The aim here is to find which of 9 crystals of space group Pmmm that contain boron has a linear thermal expansion coefficient at 300 K of 6.7 ×10⁻⁶/K within 0.1 ×10⁻⁶/K, calculating the linear thermal expansion coefficient at 300 K with PET-OMAD-S in UPET 0.3.1 for one candidate at a time.

Earlier calculations give the shear modulus of every candidate, and these values are collected in the following table.

```
candidate  shear modulus (GPa)
HfTaB4                  202.80
HfTiB4                  222.14
HfNbB4                  201.74
YScB4                   157.48
MgScB4                  152.88
YZrB4                   179.23
MgTiB4                  184.48
ScHfB4                  200.25
HfAlB4                  142.72
```

Since earlier results for crystals of space group Pmmm that contain boron mostly pair a higher shear modulus with a smaller linear thermal expansion coefficient at 300 K, candidates were chosen with this in mind. The search begins with HfTiB4, which gives a linear thermal expansion coefficient at 300 K of 5.2 ×10⁻⁶/K. The value is too low, which points to a crystal with a lower shear modulus, and MgTiB4, whose shear modulus is 184.48 GPa, yields 6.1 ×10⁻⁶/K. A linear estimate based on the last two results suggests a shear modulus of about 159.37 GPa. The nearest remaining candidate is YScB4, at 157.48 GPa, with a result of 6.7 ×10⁻⁶/K. This is the crystal the search was looking for, so no further candidates were examined.